## Exercise: a search through crystals of space group I4_1/amd for a chosen volume per atom

In this exercise, we search 9 crystals of space group I4_1/amd for one with a volume per atom of 42.07 Å³, to within 1.00 Å³. Each candidate is calculated separately with rev-vdW-DF2 in VASP.

For every candidate, the mean atomic mass is known in advance. Here are the values:

```
candidate  mean atomic mass (u)
H2O                        6.00
WB                        97.33
CrB                       31.40
MoB                       53.38
CuO2                      31.85
Si                        28.09
TeI4                     127.04
TeCl4                     53.88
TeBr4                     89.44
```

To choose the next candidate, we use a trend seen in earlier results for crystals of space group I4_1/amd: those with a higher mean atomic mass mostly have a larger volume per atom.

Our first run is for H2O, which gives 6.13 Å³. We need a higher result, which points to a higher mean atomic mass. TeI4, with 127.04 u, gives 41.67 Å³. This lies within the tolerance of the target, so we have found our crystal.